My aim was to find the biaxial strain in the (111) plane for which the volume per atom of Li3Sb (Fm-3m) comes to 16.89 Å³ with an accuracy of 0.08 Å³. I did this with PBEsol in GPAW 26.7.0. The settings available to me were -2.4, -1.2, 0, +1.2 and +2.4 %, and no others.

I began with a run at +1.2 %, which gave 17.65 Å³.

Because stretching a crystal usually gives it more volume, and my value was too high, I tried -1.2 % next and obtained 16.83 Å³.

That is close enough to the target of 16.89 Å³, and the search ended after two runs.

If I interpolate between the runs, exactly 16.89 Å³ would be reached at about -1.02 %.